The task is to find, among 11 crystals that contain germanium, a crystal whose effective hole mass is 1.9 mₑ, with a tolerance of 0.1 mₑ. Each candidate is calculated in turn using TASK in GPAW 26.7.0. The calculations use structures that had previously been relaxed with PBEsol. Earlier calculations give the band gap for every candidate, as set out in the following table.

```
candidate              band gap (eV)
Si4GeSn (I-4m2)                0.667
BaGeO3 (Amm2)                  2.183
SiGe2SnO8 (Imm2)               3.324
HfGe5N8 (I-4)                  2.507
TiNiGe (half-Heusler)          0.857
HfGeO4 (Cmmm)                  2.974
Si4GePb (Imm2)                 0.433
ZrGeO4 (Cmmm)                  2.642
TiPdGe (half-Heusler)          0.852
BaAlGeH (P3m1)                 1.373
ZrHfSiGeO8 (Pm)                3.834
```

Earlier results for crystals that contain germanium show that those with a larger band gap mostly have a larger effective hole mass. This guides the choice of the next candidate.

We start with HfGe5N8. Its effective hole mass is 1.2 mₑ.

The result is below the target. We therefore move to a larger band gap and take ZrHfSiGeO8 (3.834 eV), which gives 1.9 mₑ.

Since this agrees with 1.9 mₑ, the crystal sought has been found, after two runs.